Finding the biaxial strain in the (111) plane that gives HfN (rock salt) the volume per atom we want

We want the biaxial strain in the (111) plane at which the volume per atom of HfN (rock salt) reaches 11.459 Å³, within 0.020 Å³, and we find it with PBEsol calculations in VASP 6.6.1. The settings we can actually compute are 0, +1.2, +2.4 and +3.6 %, and that is the full list.

We begin with +2.4 %, which gives 11.615 Å³. Right now we are too high. Here the physics helps: stretching a crystal usually gives it more volume. That points us to 0 %, which gives 11.318 Å³.

We take a linear estimate through the last two runs: about +1.1 %. The nearest available setting, +1.2 %, gives 11.460 Å³. Close enough: the result sits within the tolerance, so the search ends here.